Which biaxial strain in the (100) plane gives TiO2 (Pbcn) a mean nearest-neighbour distance of 1.9199 Å, within 0.0008 Å, is the question here, and calculations with Buckingham in LAMMPS 22 Jul 2025 settle it. Runs are available at -1.5, -0.75, 0, +0.75 and +1.5 % and at no other settings.

At 0 %, the first calculation yields 1.9144 Å. The value so far is too low. Since stretching a crystal usually moves its atoms apart, the search moves to +0.75 %, which gives 1.9182 Å.

We continue in the same direction to +1.5 %, since the last step did not go far enough. It gives 1.9220 Å. Between the adjacent settings +0.75 % and +1.5 %, the result passes through 1.9199 Å, but neither setting comes within the tolerance. Of the two, +0.75 % lies closer, giving 1.9182 Å. Interpolating linearly, the target corresponds to roughly +1.09 %.